Here 14 crystals of three elements are screened for a band gap of 6.72 eV, within 0.20 eV. The band gap of each candidate is computed separately with G0W0@HSE06 in VASP 6.6.1. The structures were not relaxed at the level used here. They were relaxed beforehand with HSE06.

Each candidate's mean atomic mass is already available. The values are given below.

| candidate | mean atomic mass (u) |
|---|---|
| InAlN2 (P3m1) | 42.45 |
| YAlO3 (cubic perovskite) | 32.78 |
| AlCuSe2 (I-42d) | 62.12 |
| BaZrO3 (cubic perovskite) | 55.31 |
| Al3GaP4 (Amm2) | 34.32 |
| Na2CO3 (P6_3/mmc) | 17.66 |
| Al3BP4 (Amm2) | 26.96 |
| CaTiO3 (I4/mcm) | 27.19 |
| TiSiO4 (F-43m) | 23.32 |
| NbInO4 (P2/c) | 45.29 |
| W3MoO12 (I4mm) | 52.47 |
| GaBN2 (R3m) | 27.14 |
| KNbO3 (cubic perovskite) | 36.00 |
| Li2SiF6 (P321) | 17.33 |

Earlier results for crystals of three elements point to a relation between mean atomic mass and band gap. A higher mean atomic mass mostly comes with a smaller band gap. The search is guided by this relation.

The first calculation is for Li2SiF6. It yields a band gap of 13.84 eV.

The result is above the target. The next candidate, W3MoO12, has a higher mean atomic mass of 52.47 u and gives 1.44 eV.

Line through the last two results: mean atomic mass ≈ 37.51 u. Nearest candidate left is KNbO3 at 36.00 u. It gives 2.98 eV.

Being below the target, this calls for a candidate with a lower mean atomic mass. Na2CO3, at 17.66 u, gives 6.65 eV.

This crystal is therefore the one that was sought.